# The biaxial strain in the (001) plane at which Ti4MnFeO8 (F-43m) reaches a given in-plane stress

The runs below search for the biaxial strain in the (001) plane that gives Ti4MnFeO8 (F-43m) an in-plane stress of 2.425 GPa, allowing 0.400 GPa either way. They were done with PBEsol in VASP. The data set contains runs for -2, -1, +1 and +2 %, and for no other settings.

The search starts at +2 %, where the result is 3.597 GPa.

We know that more stretching needs more tensile stress. With the value so far too high, the next run is placed at +1 %. It gives 1.741 GPa.

Between the neighbouring settings +1 % and +2 %, the result passes through the target of 2.425 GPa. Neither of the two results is within the tolerance, however, so no setting is accepted. The closest result comes from +1 % and is 1.741 GPa. A linear estimate places the target at about +1.4 %.